Matching a target maximum zone-centre phonon frequency without LO shift within crystals that contain tin

Among 9 crystals that contain tin, I look for one whose maximum zone-centre phonon frequency without LO shift is 633.8 cm⁻¹ within 20.0 cm⁻¹. Each candidate gets its own CHGNet 0.3.0+D3(BJ) calculation in the chgnet package.

I start from the known mean atomic mass of the candidates, listed here.

| candidate | structure | mean atomic mass (u) |
|---|---|---|
| Ca3SnO | Pm-3m | 50.99 |
| SnSe2 | CdI2 type | 92.22 |
| HfSnO4 | Cmmm | 60.20 |
| SnS2 | CdI2 type | 60.94 |
| Ba2SnO4 | I4/mmm | 65.34 |
| CdSnO2 | P4mm | 65.78 |
| ScAuSn | half-Heusler | 120.21 |
| Cd2SnO4 | Pbam | 58.22 |
| SnO2 | rutile | 50.24 |

Earlier results for crystals that contain tin show that those with a higher mean atomic mass mostly have a smaller value of maximum zone-centre phonon frequency without LO shift. I use this to choose the next candidate.

I start with Ca3SnO, which gives 189.8 cm⁻¹. That is too low, so I take a crystal with a lower mean atomic mass next: SnO2, whose mean atomic mass is 50.24 u. It gives 638.9 cm⁻¹. This crystal meets the target, and I end the search.